For Ga2InAs2P (Imm2), we need the biaxial strain in the (001) plane at which its density comes to 5.290 g/cm³ within 0.009 g/cm³. We find it with LDA runs in SIESTA. The available settings are -3, -2, -1 and 0 %, and runs are limited to these.

We start at 0 % and obtain 5.182 g/cm³. It is known that stretching a crystal usually lowers its density. As the current value is too low, the search moves to −2 % and obtains 5.295 g/cm³. The target of 5.290 g/cm³ is thus met within the tolerance after two runs. Between the runs, an interpolation puts exactly 5.290 g/cm³ at about −1.91 %.